**Search over strain along [010] under uniaxial stress for a set mean nearest-neighbour distance in Al5GaP6 (Cm)**

For Al5GaP6 (Cm), at which strain along [010] under uniaxial stress does the mean nearest-neighbour distance come to 2.354 Å within 0.001 Å? This is settled by PBEsol calculations in the unnamed code. Worth bearing in mind that runs are limited to -2.4, -1.6, -0.8 and 0 %.

The first run, at 0 %, gives 2.366 Å. Because stretching a crystal usually moves its atoms apart, and the current value is too high, -1.6 % is the setting to try next. It gives 2.356 Å. The change was in the right direction but too small, so -2.4 %, further along, is tried next. It gives 2.351 Å. Neither -2.4 % nor -1.6 % is close enough, although 2.354 Å lies between their results and no setting exists in between. The nearer of the two is -1.6 %, at 2.356 Å. A linear estimate gives roughly -1.92 % for the target.